The task is to identify, among 12 crystals of space group Cc that contain sulfur, a crystal whose volume per atom equals 19.99 Å³ within 0.30 Å³. Calculations are performed with r2SCAN in the unnamed plane-wave code for one candidate at a time. The following table lists the mean atomic mass of each candidate, which is already known.

\begin{tabular}{lr}
\hline
candidate & mean atomic mass (u) \\
\hline
Ga2TeSeS & 75.62 \\
NaH3SO5 & 13.81 \\
GaCuSeS & 61.08 \\
AlGaTeS2 & 57.69 \\
Cu2SnS3 & 57.00 \\
In2S3 & 65.16 \\
Cd3Se2S & 87.87 \\
Ca2MgS3 & 33.44 \\
MgZnSeS & 50.18 \\
In2SeS2 & 74.55 \\
Li2GeS3 & 30.45 \\
Mg2CdS3 & 42.87 \\
\hline
\end{tabular}

The choice of candidate follows a trend seen in earlier results for crystals of space group Cc that contain sulfur: where the mean atomic mass is higher, the volume per atom is mostly larger as well.

The calculation for Cd3Se2S, the first candidate, yields 27.64 Å³.

The result is above the target, so we continue with Cu2SnS3, a candidate with a lower mean atomic mass (57.00 u), and obtain 19.97 Å³.

Since the value falls inside the tolerance, the search ends here with this crystal as the one sought.